The aim was to find the biaxial strain in the (0001) plane at which the volume per atom of Si6GePb2C7 (P3m1) reached 13.04 Å³ within 0.06 Å³. This was determined from rev-vdW-DF2 calculations in VASP. The grid of settings comprised -3.6, -2.4, -1.2 and 0 % only.

Starting at 0 %, we obtained 13.86 Å³. The result was too high. It is known that stretching a crystal usually gives it more volume. The search therefore moved to -1.2 %, and this run gave 13.55 Å³. The straight line through the previous two runs crossed the target at about -3.2 %. At -3.6 %, the setting nearest to this, the value was 12.91 Å³. The target was bracketed by -3.6 % and -1.2 %, and a run at -2.4 % in between gave 13.22 Å³. No available setting reproduced the target of 13.04 Å³ within the tolerance. It lay between the results for the neighbouring settings -3.6 % and -2.4 %. The better of these was -3.6 %, with 12.91 Å³, and a straight line through both results crossed the target at approximately -3.1 %.